To find the biaxial strain in the (001) plane that gives Ti3TaSi4 (Pmmm) a volume per atom of 14.882 Å³ within 0.030 Å³, I ran a series of r2SCAN calculations with GPAW. I could run the calculations only at the following settings: -0.8, 0, +0.8 and +1.6 %.

My first calculation was made at 0 % and gave 14.836 Å³. It is known that stretching a crystal usually gives it more volume. Because the current value was too low, this pointed to +0.8 % as the next setting, and the run there gave 14.961 Å³. The search ended without a match. The target of 14.882 Å³ falls between the results for the neighbouring settings 0 % and +0.8 %, but both lie outside the tolerance. I report 0 % as the closest, at 14.836 Å³, and linear interpolation places the target near +0.29 %.